Matching a target density within a set of crystals of two elements

Among 16 crystals of two elements, one with a density of 7.59 g/cm³, within 0.40 g/cm³, is to be found. Candidates are calculated one at a time with PBE in the unnamed code. The mean atomic mass of each candidate is already known and is listed below.

| candidate | structure | mean atomic mass (u) |
|---|---|---|
| KW3 | P6_3/mmc | 148 |
| MnSi | P2_13 | 42 |
| Na2Zr | antifluorite | 46 |
| VSb | zinc blende | 86 |
| AlCu5 | P-6m2 | 57 |
| PbO | CsCl type | 112 |
| AlO6 | R-3m | 18 |
| Li3Si2 | P-3m1 | 15 |
| Cs3Sn | Cu3Au type | 129 |
| SiB5 | P-6m2 | 14 |
| HfB2 | I4/mmm | 67 |
| CaHf | P4/mmm | 109 |
| W2C3 | P6_3/mmc | 81 |
| PbB4 | Pmmm | 50 |
| Zn3Cl2 | P-3m1 | 53 |
| Ca2Be | P6/mmm | 30 |

Among crystals of two elements, a higher mean atomic mass has mostly gone with a higher density in earlier results. The choice is guided by this.

For MnSi, taken first, the density is 5.98 g/cm³. To bring the result up, HfB2 is calculated next, with a higher mean atomic mass of 67 u. It gives 9.47 g/cm³. The last two results, joined by a straight line, point to a mean atomic mass of about 54 u. Nearest among those left is Zn3Cl2 (53 u), which gives 3.99 g/cm³. Linear estimate: a mean atomic mass of about 62 u. Nearest remaining candidate: AlCu5, at 57 u. Result: 7.62 g/cm³. The target is met by AlCu5, at 7.62 g/cm³. The search ends after four runs.